## Finding the strain along [0001] under uniaxial stress that gives Ga4As3P (R3m) a target density

At which strain along [0001] under uniaxial stress does Ga4As3P (R3m) attain a density of 4.817 g/cm³, within 0.006 g/cm³? GFN1-xTB calculations in tblite 0.8.0 address this. The accessible settings are limited to -4.5, -3, -1.5 and 0 %.

We start at 0 % and obtain 4.702 g/cm³. Physical reasoning sets the next step: stretching a crystal usually lowers its density. As the value is too low, the search continues at -3 % and obtains 4.778 g/cm³. A straight line through the last two runs reaches the target near -4.5 %. The nearest available setting, -4.5 %, gives 4.816 g/cm³. This value is within the tolerance, and the search stops here after three runs.

The table below collects every run reported here, ordered as carried out.

\begin{tabular}{lr}
\hline
strain (\%) & density (g/cm³) \\
\hline
0 & 4.702 \\
-3 & 4.778 \\
-4.5 & 4.816 \\
\hline
\end{tabular}